Question: what biaxial strain in the (010) plane gives FeCo3 (Pmm2) a Fermi velocity of 2.25 ×10⁵ m/s, within 0.01 ×10⁵ m/s? The runs below use PBE as implemented in Quantum ESPRESSO. Available settings: -3, -2, -1 and 0 %. Calculations at other settings are not possible.

At -3 %, the result is 2.32 ×10⁵ m/s. My first run used the setting at one end of the range, and its result came out too high. That leaves only settings on one side, so I ran -1 % next, which gives 2.25 ×10⁵ m/s. This result lies within the tolerance of the target, and I stop after two runs.